This search goes through 12 crystals that contain tellurium to find one with a melting point of 2196 K, within 30 K. The melting point is calculated with r2SCAN in VASP 6.6.1, one candidate at a time. A machine-learned potential gave a first melting point, which was then corrected to r2SCAN. Earlier calculations give the formation energy of each candidate, listed in the table below.

| candidate | structure | formation energy (eV/atom) |
|---|---|---|
| MgTe | zinc blende | -1.06 |
| ZnTe | wurtzite | -0.56 |
| HgTe | zinc blende | -0.19 |
| LiInTe2 | I-42d | -0.79 |
| SnTe | rock salt | -0.26 |
| KInTe2 | I4/mcm | -0.89 |
| Cu2HgSiTe4 | I-42m | -0.15 |
| CdTe | zinc blende | -0.56 |
| AgInTe2 | I-42d | -0.38 |
| RbInTe2 | I4/mcm | -0.91 |
| CaTe | rock salt | -1.91 |
| PbTe | rock salt | -0.52 |

Among crystals that contain tellurium, those with a higher formation energy have mostly shown a lower melting point in earlier results. That rule guides the choice here. Starting with MgTe, the calculation yields 1486 K. This is too low, so a crystal with a lower formation energy is taken next: CaTe, with -1.91 eV/atom. It gives 2207 K. Here we have found the crystal we wanted, after two runs.